Search among crystals that contain gallium for a given band gap

This section searches 11 crystals that contain gallium for one with a band gap of 1.493 eV to within 0.100 eV, calculating the band gap of each candidate in turn with AM05 in Quantum ESPRESSO. All structures had been relaxed with r2SCAN before these calculations.

The mean atomic mass of each candidate is already known:

| candidate | structure | mean atomic mass (u) |
|---|---|---|
| GaF3 | R-3c | 32 |
| GaSb | wurtzite | 96 |
| GaInSbP | P4mm | 84 |
| Ga3As2P | Imm2 | 65 |
| GaCuSn2O6 | R3 | 47 |
| LaSc6GaN8 | C2/m | 37 |
| Al3GaInP5 | R3m | 42 |
| Sc2Ga2InN5 | R3m | 41 |
| MgGaAu2 | P6_3/mmc | 122 |
| AlGa2N3 | R3 | 35 |
| GaInS3 | R32 | 56 |

Earlier results for crystals that contain gallium show that those with a higher mean atomic mass mostly have a smaller band gap. This guides the choice of candidates.

Starting with GaCuSn2O6 gives 0.000 eV. This is too low, so a crystal with a lower mean atomic mass is next: AlGa2N3, with a mean atomic mass of 35 u. It gives 2.540 eV. By a linear estimate, the target corresponds to a mean atomic mass of roughly 40 u. Of those left, Sc2Ga2InN5, at 41 u, is the closest and yields 1.473 eV. This is within the tolerance of the target, so this crystal is the one sought.